### Setting the density of CaCd2P2 (P-3m1) by adjusting the biaxial strain in the (0001) plane

We look for the biaxial strain in the (0001) plane that brings the density of CaCd2P2 (P-3m1) to 4.89 g/cm³, allowing a deviation of 0.01 g/cm³. Each run uses PBE+D4 in CP2K. Only the settings -1.2, 0, +1.2 and +2.4 % are available for the runs, so the answer has to be one of these.

Starting at -1.2 %, we obtain 4.97 g/cm³.

It is known that stretching a crystal usually lowers its density. Since the value so far is too high, this points the search toward +1.2 %, and that setting gives 4.82 g/cm³.

The linear estimate from the last two runs is about +0.1 %. The closest setting we can use is 0 %, and there the result is 4.89 g/cm³.

No more runs are needed, since this result is within the tolerance of the target.